Which share of Zr replaced by Li gives ZrN (rock salt) a lattice parameter a of 4.540 Å within 0.001 Å? Calculations with HISS in the unnamed code answer this. The accessible settings are limited to 0, 3.7, 6.25 and 12.5 %.

Starting from 12.5 % gives 4.531 Å. Too low a value from the first run, made at the outermost setting, leaves one side to search. Running 3.7 % next yields 4.547 Å. A straight line through the last two runs reaches the target at about 7.5 %. The nearest available setting is 6.25 %, which gives 4.541 Å. With the result this close to 4.540 Å, within the tolerance, no further runs are needed. The search took three runs.